Finding the pressure that gives BaTe (rock salt) the wanted volume per atom

The goal is to find the pressure at which the volume per atom for BaTe (rock salt) comes to 42.8 Å³, within 0.1 Å³. I ran r2SCAN calculations in VASP at several settings. We can only run at 0, 0.5, 1 and 2 GPa, which means the closest match among those is the best we can report.

First run: 0 GPa, giving 44.1 Å³.

As the value is too high and pressure lowers the volume per atom, the search shifts to 0.5 GPa. That run gave 43.4 Å³.

From the last two runs, a linear estimate gives about 0.93 GPa. The next run is at 1 GPa, the closest setting available, and it gives 42.7 Å³.

That sits within the tolerance of the target, so no further runs are needed. Total: three runs.